At which pressure does the band gap of Au2S (Pn-3m) reach 2.689 eV, within 0.010 eV? Calculations with G0W0@PBEsol in VASP answer this. The structures used here come from an earlier relaxation with HSE06. The data set covers 0, 1, 2 and 4 GPa and no other settings.

At 4 GPa, the first run gives 2.569 eV.
The first run used a setting at one end of the range. Its result was too low. Only settings on one side are left. The next run uses 1 GPa and gives 2.766 eV.
A linear estimate from the last two runs gives about 2.2 GPa. We run at the nearest setting, 2 GPa, and get 2.696 eV.
This is close enough to 2.689 eV. The search is complete.

The following table gives every run in order.

\begin{tabular}{lr}
\hline
pressure (GPa) & band gap (eV) \\
\hline
4 & 2.569 \\
1 & 2.766 \\
2 & 2.696 \\
\hline
\end{tabular}